The task: find the pressure at which ZrSiO4 (Cmmm) has a minimum optical phonon frequency of 110.17 cm⁻¹, give or take 5.00 cm⁻¹. Each trial is a MACE-MPA-0 calculation run in MACE. For this exercise, a calculation can be done at 0, 3, 6 and 12 GPa, but not in between or beyond these values.

Our first try is at 6 GPa, and it comes out at 120.98 cm⁻¹. The value is above the target, but a single run does not show the direction. A second run at 12 GPa gives 95.12 cm⁻¹. The target of 110.17 cm⁻¹ lies between the results for 6 GPa and 12 GPa, which are neighbours among the available settings, but neither result is within the tolerance. The closest is 6 GPa, with 120.98 cm⁻¹. A straight line between the two results would reach the target at about 8.5 GPa.